The task is to find, among 15 crystals of space group P3m1, a crystal whose maximum zone-centre phonon frequency without LO shift is 295.81 cm⁻¹ to within 20.00 cm⁻¹. The maximum zone-centre phonon frequency without LO shift is computed with PBEsol in VASP, one crystal after another.

Earlier calculations give the bulk modulus of each candidate, as listed in the table below.

| candidate | bulk modulus (GPa) |
|---|---|
| Be3Cd3Se5S | 61.5 |
| ScAlO3 | 97.2 |
| ZrHf3Al2C2 | 142.0 |
| ScIn2N3 | 139.2 |
| Ga4Sb2AsP | 60.8 |
| ScAlIn2N4 | 150.3 |
| Al3GaIn2N6 | 170.7 |
| CdHg3TeS3 | 53.4 |
| ZnBeS2 | 85.4 |
| AlInB2N4 | 215.7 |
| MnFe2Co | 313.5 |
| MgCdTeSe | 43.5 |
| Co2NiMo2Si4 | 203.0 |
| Cd6TeSe3S2 | 52.0 |
| Zn2CdTe3 | 46.6 |

Among crystals of space group P3m1, a higher bulk modulus has so far mostly gone with a higher maximum zone-centre phonon frequency without LO shift. This guides the choice of the next candidate.

The first calculation, for ScAlIn2N4, gives 719.53 cm⁻¹.

The value exceeds the target. Next is MgCdTeSe, with a lower bulk modulus, namely 43.5 GPa. The calculation gives 286.35 cm⁻¹.

So this is the crystal we were looking for.